Calculations with PBEsol, run in VASP 6.6.1, are used here to find the biaxial strain in the (11-20) plane that brings the density of LiNbO3 (R-3c) to 4.64 g/cm³ within 0.01 g/cm³. Runs are possible at -1.5, -1, -0.5 and 0 %, and at no other settings.

The search opens at −1 %, with a result of 4.71 g/cm³.
The result so far is too high, and physics points the way: stretching a crystal usually lowers its density. Moving accordingly to −0.5 % gives 4.67 g/cm³.
By a linear estimate from the last two runs, the target lies near −0.12 %. The run at 0 %, the nearest setting available, gives 4.64 g/cm³.
Done: 0 % gives 4.64 g/cm³, which meets the target after three runs.

All the runs mentioned so far appear in the table below, listed in the order in which they were made.

| strain (%) | density (g/cm³) |
|---|---|
| −1 | 4.71 |
| −0.5 | 4.67 |
| 0 | 4.64 |